Selecting one of the crystals of space group I-4 by its band gap

With HSE06@PBE in GPAW, 13 crystals of space group I-4 are calculated one at a time until a band gap within 0.200 eV of 8.859 eV is found. The structures used here come from an earlier relaxation carried out with PBE.

For each candidate the mean atomic mass is known in advance. The table gives these values.

| candidate | mean atomic mass (u) |
|---|---|
| AlAsO4 | 27.65 |
| Al4GaSb5 | 78.65 |
| ZnIn2Te4 | 115.06 |
| Mg2SiSnN4 | 31.43 |
| HfGe2SnO8 | 47.54 |
| SrCaW2O8 | 51.95 |
| BeSO4 | 17.51 |
| GaAuGeSe4 | 93.60 |
| K2ZnSiSe4 | 60.94 |
| NaLaZrHfO6 | 52.76 |
| BaSrZrSnO6 | 53.09 |
| LiPbBO4 | 41.28 |
| MgZnCd2Te4 | 103.11 |

Earlier work on crystals of space group I-4 shows that a higher mean atomic mass is mostly found together with a smaller band gap, and this is used to direct the search. The search starts with NaLaZrHfO6, which gives 5.849 eV. This is too low, so a crystal with a lower mean atomic mass is taken next: BeSO4, with 17.51 u. It gives 8.907 eV. The result matches the target of 8.859 eV, so this crystal is the one looked for, found after two runs.